### Point defects in crystals that contain zinc screened for a given change in volume per atom

Among 12 point defects in crystals that contain zinc, one with a change in volume per atom of 2.72 %, within 0.40 %, was sought. Each candidate was calculated in turn with PBE+D3 in SIESTA 5.4.2.

The table below lists the distance to the site's neighbours of each candidate, taken from earlier calculations.

| candidate | crystal structure | defect | mean distance to neighbours (Å) |
|---|---|---|---|
| MgZn4O5 | I-4m2 | 10% Cl | 2.4250 |
| MgZnO2 | Cm | 11.1% La, −2% biaxial strain in the (10-10) plane | 2.2663 |
| MgZn2CdO4 | R3m | 25% P | 2.5333 |
| Ba2ZnN2 | Immm | 10% C, −1% biaxial strain in the (100) plane | 1.8616 |
| ZnTe | wurtzite | 25% Ga, +1% biaxial strain in the (0001) plane | 2.7606 |
| Zn2CdO3 | P3m1 | Ga-doped, cell of 36 atoms | 1.8921 |
| HgZnTe2 | P6_3mc | 25% P | 2.4363 |
| MgZn3O4 | I-42m | Ga-doped, cell of 32 atoms | 1.9274 |
| Mg2Zn3O5 | R3m | 6.67% N | 1.9677 |
| ZnO | wurtzite | 4.17% Al | 1.8206 |
| Zn2CdS3 | I-4m2 | In-doped, cell of 30 atoms | 2.6290 |
| Cu2ZnSnS4 | I-4 | 12.5% Cl | 2.5955 |

Among point defects in crystals that contain zinc, earlier results had shown that the change in volume per atom was mostly larger where the distance to the site's neighbours was larger. The candidates were picked with this in mind. For In-doped Zn2CdS3, the first candidate, the change in volume per atom came out as 1.67 %. The result was too low. Next came ZnTe with 25% Ga, with a larger distance to the site's neighbours of 2.7606 Å, which gave 2.57 %. This crystal met the target within the tolerance, so the search ended here.